**Matching a target lattice parameter a among crystals of space group I-4**

Which of 14 crystals of space group I-4 has a lattice parameter a of 4.90 Å, within 0.08 Å? The lattice parameter a is calculated with SevenNet-0+D3(BJ) in SevenNet, one candidate at a time.

Each candidate's mean atomic mass is known beforehand:

| candidate | mean atomic mass (u) |
|---|---|
| GaPO4 | 27.4 |
| In2HgTe4 | 134.4 |
| ZrHfTiGeO8 | 43.2 |
| BNO4 | 14.8 |
| BPO4 | 17.6 |
| In2HgSe4 | 106.6 |
| Li2GePbTe4 | 100.5 |
| CsLiTeO4 | 47.3 |
| BAsO4 | 25.0 |
| BPS4 | 28.3 |
| AlGaIn2N4 | 47.8 |
| In2HgS4 | 79.8 |
| BSbO4 | 32.8 |
| YNbSi2O8 | 30.5 |

In previous results for crystals of space group I-4, the lattice parameter a is mostly larger when the mean atomic mass is higher. That trend guides which candidate to try.

The first candidate is In2HgS4, with a lattice parameter a of 5.67 Å. Since the value lies above the target, we take ZrHfTiGeO8, whose mean atomic mass is lower at 43.2 u. Its result is 4.92 Å. That matches the target 4.90 Å within the tolerance, and the search ends after two runs.